We look for the biaxial strain in the (001) plane that brings the band gap of Ge2OF2 (C2/m) to 3.250 eV (tolerance 0.004 eV), calculating with rev-vdW-DF2 in VASP 6.6.1. The calculations can be run at -1.5, -1, -0.5 and 0 % and at no other settings.

At -1.5 %, the calculation gives 3.171 eV.
-1 % is tried next and gives 3.198 eV. It was the only direction left, because the first run used an extreme setting and its value was too low.
From a linear estimate the target lies at about -0.04 %. Running at the nearest setting, 0 %, yields 3.251 eV.
This matches the target of 3.250 eV within tolerance. The search stops after three runs.